We look among 13 films with (11-20) faces for one with a minimum direct gap of 1.23 eV, within 0.09 eV. The minimum direct gap is calculated with PBEsol in the unnamed plane-wave code, one candidate after another.

The table below lists the mean nearest-neighbour distance of each candidate, as known from earlier calculations.

```
candidate           crystal structure    film  mean nearest-neighbour distance (Å)
Zn2Cd3Se2S3(11-20)                R3m   8.1 Å                                2.394
ScTlS2(11-20)                P6_3/mmc   5.6 Å                                2.579
ZnTe(11-20)                    P6_422   7.1 Å                                2.596
MgZn4Te5(11-20)                   R3m   6.5 Å                                2.603
ZnCdTe2(11-20)                   P3m1  11.0 Å                                2.646
La2MgHfO6(11-20)                  R-3   5.7 Å                                2.053
ZnHg4Te4Se(11-20)                 R3m   9.0 Å                                2.666
CsCd4P3(11-20)                   R-3m   8.7 Å                                2.672
In2SbAs(11-20)                    R3m  11.2 Å                                2.693
ZnSe(11-20)                  wurtzite   4.0 Å                                2.361
ZnGeO3(11-20)                     R-3   7.5 Å                                1.879
In4AsP3(11-20)                   P3m1   6.3 Å                                2.535
Hg2TeSe(11-20)                   P3m1   6.7 Å                                2.648
```

For films with (11-20) faces, earlier results indicate that the minimum direct gap is mostly smaller where the mean nearest-neighbour distance is larger. The choice of candidates follows this trend.

We begin with In2SbAs(11-20), whose minimum direct gap comes out at 0.55 eV.

Since the value is too low, we choose In4AsP3(11-20), which has a smaller mean nearest-neighbour distance of 2.535 Å. The calculation yields 1.18 eV.

This value lies within the tolerance of the target, so this crystal is the one we were looking for.